**Worked exercise: searching crystals that contain hydrogen for a given bulk modulus**

Problem: which of 10 crystals that contain hydrogen has a bulk modulus of 37.63 GPa, within 5.00 GPa? We calculate the bulk modulus one candidate at a time, with MACE-MPA-0+D3(BJ) in MACE. Earlier calculations provide one number per candidate, the formation energy. The table shows them.

| candidate | formation energy (eV/atom) |
|---|---|
| Li2PdH4 (I4/mmm) | -0.3830 |
| CaLiGeHO4 (P2_1) | -2.2865 |
| RbBH8O7 (P-1) | -1.4262 |
| K4NiPtH4 (P4/mmm) | -0.1911 |
| ZnCdH4O4 (P2/m) | -1.2649 |
| AlHO2 (Pnnm) | -2.5137 |
| AlHO2 (Pnma) | -2.5337 |
| AsP2H5O10 (P-1) | -1.6929 |
| Na2InH4ClO4 (P4/nmm) | -1.5271 |
| MgZnFeH6 (F-43m) | -0.2371 |

Earlier results for crystals that contain hydrogen show a trend. Those with a higher formation energy mostly have a lower bulk modulus. We use this to guide the choice.

The first candidate is Na2InH4ClO4. Its bulk modulus comes out as 29.06 GPa. The last result lies below the target. We pick AsP2H5O10, since its formation energy of -1.6929 eV/atom is lower. Its result is 36.49 GPa. The result agrees with the target 37.63 GPa within the tolerance. The search ends with this crystal after two runs.